This section searches 10 crystals of space group Fmm2 for a band gap of 3.746 eV, with a tolerance of 0.080 eV. The calculations use GFN1-xTB in tblite and proceed candidate by candidate.

The following table gives the known mean atomic mass of each candidate.

| candidate | mean atomic mass (u) |
|---|---|
| AlB4As5 | 44.5 |
| BP | 20.9 |
| InB6N7 | 19.8 |
| AlB6AsN6 | 17.9 |
| AlB6As7 | 44.0 |
| B8AsN7 | 16.2 |
| SiC3 | 16.0 |
| BN | 12.4 |
| B8PN7 | 13.5 |
| AlB7P8 | 21.9 |

Among crystals of space group Fmm2, a higher mean atomic mass has in earlier results mostly gone together with a smaller band gap. The search draws on this tendency.

The search starts with SiC3. The result is 1.747 eV.

The value lies below the target. A lower mean atomic mass is called for, and BN, at 12.4 u, gives 3.786 eV.

This lies within the tolerance. This crystal is the one that was sought.